Problem: which of 11 crystals of three elements has a volume per atom of 34.3 Å³ within 0.9 Å³? The volume per atom is calculated one candidate at a time with PBEsol in the unnamed code.

For every candidate the mean atomic mass is available in advance:

```
candidate  structure  mean atomic mass (u)
Fe8Co3Ni       Pm-3m                    57
BeCd4Se5         I-4                    85
Sc2Pb2Te5         Cm                   127
HgCdTe2       Pmc2_1                   142
Nb6PbS16        Amm2                    56
GeSnS4           I-4                    53
CrMoC2        P4/mmm                    43
AlPO4            I-4                    20
V4SiC3      P6_3/mmc                    33
NbRuMo2        F-43m                    96
K2WO4           C2/m                    47
```

In earlier results for crystals of three elements, the volume per atom mostly rises with the mean atomic mass: a higher mean atomic mass goes with a larger volume per atom. The candidates are chosen accordingly.

Calculation begins with BeCd4Se5, which gives 25.3 Å³. The result falls short of the target. The next candidate has a higher mean atomic mass: HgCdTe2 (142 u), giving 34.4 Å³. The tolerance is met, and this crystal is the one looked for. The search took two runs.